Finding a crystal of the required density among crystals with the rock-salt structure

The question is which of 10 crystals with the rock-salt structure has a density of 5.628 g/cm³, to within 0.200 g/cm³. The density is calculated for one candidate at a time with SevenNet-0 in SevenNet 0.13.0.

Known values of mean atomic mass for all candidates:

```
candidate  mean atomic mass (u)
KH                        20.05
TaN                       97.48
SrS                       59.84
SiSn                      73.40
LaBi                     173.94
ZrS                       61.64
CaO                       28.04
SmS                       91.21
YO                        52.45
LaS                       85.48
```

Among crystals with the rock-salt structure, a higher mean atomic mass has mostly gone with a higher density in earlier results. The search uses this as a guide.

1. We begin with KH. Its density is calculated as 1.450 g/cm³.
2. Below target, hence a candidate with a higher mean atomic mass: ZrS, with 61.64 u, giving 5.661 g/cm³.

This is the crystal we were looking for, so the search stops here.